**Searching crystals that contain chlorine for a wanted band gap**

We search 11 crystals that contain chlorine for a band gap of 5.5 eV, within 0.2 eV, using r2SCAN calculations in VASP 6.6.1, one candidate after another.

Known from earlier calculations, the formation energy of each candidate is given in the following table.

```
candidate                   formation energy (eV/atom)
K2PtCl6 (Fm-3m)                                  -1.44
CsGaCl3 (cubic perovskite)                       -1.58
AlCl3 (P321)                                     -1.53
Li2BrCl (Fd-3m)                                  -1.96
LaCl3 (P6_3/m)                                   -2.78
BaCl2 (fluorite)                                 -2.94
Cs2BrCl (Heusler)                                -2.17
YTeCl (P6_3mc)                                   -2.00
ScAg3Cl4F2 (I4/mmm)                              -1.60
Rb2AlTlCl6 (P4/mmm)                              -1.63
LiAsCl6 (R-3)                                    -0.88
```

For crystals that contain chlorine, the formation energy and the band gap mostly move in opposite directions in earlier results, with a higher formation energy going with a smaller band gap. The choice below follows this.

1. We start with ScAg3Cl4F2. Its band gap comes out as 3.0 eV.
2. Too low. A lower formation energy is needed, so Cs2BrCl (-2.17 eV/atom) is next, giving 5.6 eV.

Here the search ends, since this is the crystal we wanted.